**Finding the biaxial strain in the (0001) plane that gives W2Mo2Se5S3 (P3m1) a set mean nearest-neighbour distance**

At which biaxial strain in the (0001) plane does W2Mo2Se5S3 (P3m1) reach a mean nearest-neighbour distance of 2.5014 Å, within 0.0010 Å? GFN1-xTB calculations in tblite 0.8.0 answer this. Only the settings -1.5, -0.75, 0, +0.75 and +1.5 % are available for runs.

The first run, at 0 %, gives 2.4931 Å. The current value is too low. As stretching a crystal usually moves its atoms apart, +0.75 % is the setting to try next. It gives 2.4987 Å. The trend is right but too small, so +1.5 % follows and gives 2.5045 Å. The target 2.5014 Å lies between the results for +0.75 % and +1.5 %, but neither is within the tolerance. Closest is +0.75 %, with 2.4987 Å. A straight line between the two reaches the target at about +1.10 %.

The table below gathers these runs in sequence.

```
strain (%),mean nearest-neighbour distance (Å)
0,2.4931
0.75,2.4987
1.5,2.5045
```